We seek the pressure at which Co2PtMo (I4/mmm) has a lattice parameter a of 4.210 Å, within 0.002 Å. The answer comes from PBEsol calculations in VASP. Only the settings 0, 2.5, 5, 7.5 and 10 GPa are available for runs.

At 2.5 GPa, the first run yields 4.224 Å. The value so far is too high. It is known that pressure usually shortens the lattice parameters. The next run therefore used 7.5 GPa and gave 4.199 Å. A straight line through the last two runs reaches the target at about 5.3 GPa. The nearest available setting is 5 GPa. It gives 4.211 Å. The value falls within the tolerance. The search took three runs in all.